The task is to identify which of 11 crystals that contain bismuth has a minimum direct gap of 0.60 eV within 0.03 eV. Candidates are calculated one after another with G0W0@PBE, using VASP 6.6.1. The geometries were not relaxed in these calculations but had been optimized earlier with rev-vdW-DF2. For all candidates, the mean atomic mass is available beforehand. The values are listed below.

| candidate | mean atomic mass (u) |
|---|---|
| GeBi3SbTe7 (P3m1) | 142.9 |
| GaGe2BiS5 (P3m1) | 64.9 |
| Ge2BiSbTe5 (P3m1) | 123.8 |
| AuBiNF (P3m1) | 109.7 |
| InBiS2 (P3m1) | 97.0 |
| Ge2BiSbS5 (P3m1) | 70.7 |
| Pb2Bi2Se5 (P-3m1) | 136.4 |
| InGe2BiS5 (P3m1) | 69.9 |
| GeBi4Te7 (P-3m1) | 150.1 |
| ScGe2BiS5 (P3m1) | 62.2 |
| CuBiNF (P3m1) | 76.4 |

The choice of the next candidate was guided by earlier results for crystals that contain bismuth, according to which the minimum direct gap mostly falls as the mean atomic mass rises.

Starting with AuBiNF, a value of 1.22 eV is obtained.

As the value exceeds the target, a candidate with a higher mean atomic mass is chosen, namely GeBi4Te7 (150.1 u), which yields 0.62 eV.

With 0.62 eV, the value for GeBi4Te7 lies within the tolerance of the target of 0.60 eV, and the search is concluded.